## Target mean nearest-neighbour distance of RbF (rock salt) and the corresponding share of F replaced by Cl

At what share of F replaced by Cl does RbF (rock salt) have a mean nearest-neighbour distance of 3.036 Å, within 0.020 Å? This is determined by calculation, using PBE+D3 in SIESTA. Calculations can only be run at the following settings: 0, 25, 50 and 75 %.

A first calculation at 0 % yields 2.847 Å. Starting from an extreme setting produced a value that is too low, so every remaining candidate lies on the opposite side. Running 50 % next yields 3.146 Å. A straight line through the last two runs reaches the target at about 32 %. The nearest available setting is 25 %, which gives 3.022 Å. The result is within tolerance of the target of 3.036 Å, and the search closes here.